### Setting the minimum direct gap of GaSe (P-6m2) through the strain along [11-20] under uniaxial stress

The question is at which strain along [11-20] under uniaxial stress the minimum direct gap of GaSe (P-6m2) reaches 1.39 eV, within 0.02 eV. I answer it with HSE06@PBE calculations in GPAW. Before these calculations, PBE+D3(BJ) serves to relax the crystal structures. Keep in mind that the setup allows -1.2, 0, +1.2 and +2.4 % and nothing else.

The first run, at 0 %, gives 1.53 eV. Too high so far, and one point does not show which way to move. A second run at +2.4 % gives 1.28 eV. A straight line through the last two results points to about +1.3 %. I run +1.2 %, the closest setting available, and it gives 1.40 eV. This lies within the tolerance, so I stop the search.

Here are all of those runs in one table, in the order I made them.

```
strain (%)  minimum direct gap (eV)
0                              1.53
2.4                            1.28
1.2                            1.40
```